## Steering the mean nearest-neighbour distance of WMoSi4 (P4/nmm) with the biaxial strain in the (001) plane

At what biaxial strain in the (001) plane does the mean nearest-neighbour distance of WMoSi4 (P4/nmm) reach 2.5882 Å, within 0.0010 Å? Calculations with r2SCAN in VASP 6.6.1 answer the question. Runs were possible at a fixed set of values, namely -1, 0, +1 and +2 %.

A first run at +1 % returns 2.5786 Å. Too low, then. One point alone does not reveal the direction, so the next run is at +2 %. It returns 2.5697 Å. By a linear estimate, the target lies near -0.1 %. The next run uses the closest setting, 0 %. It returns 2.5864 Å.

That was the right direction, just too short a step. So we push on to -1 %. The result is 2.5888 Å. That counts as a match for 2.5882 Å. The search stops after four runs. Interpolation between the runs suggests that -0.75 % would give exactly 2.5882 Å.